How I found the biaxial strain in the (110) plane for a chosen volume per atom in CdCu2GeSe4 (I-42m)

I searched for the biaxial strain in the (110) plane at which the volume per atom of CdCu2GeSe4 (I-42m) comes to 22.927 Å³, with a tolerance of 0.040 Å³, running r2SCAN in VASP. For this I'm restricted to runs at -1.5, -0.75, 0, +0.75 and +1.5 %.

First I tried 0 %. That gives 23.122 Å³. The result so far is too high, and stretching a crystal usually gives it more volume. That points to −1.5 %, and the run there gave 22.720 Å³. The straight line through the last two results hits the target around −0.73 %. The closest setting is −0.75 %, and that gives 22.919 Å³. That falls inside the tolerance, and the search took three runs in total.

To sum up, here is each run in the sequence I carried them out:

```
strain (%)  volume per atom (Å³)
0                         23.122
−1.5                      22.720
−0.75                     22.919
```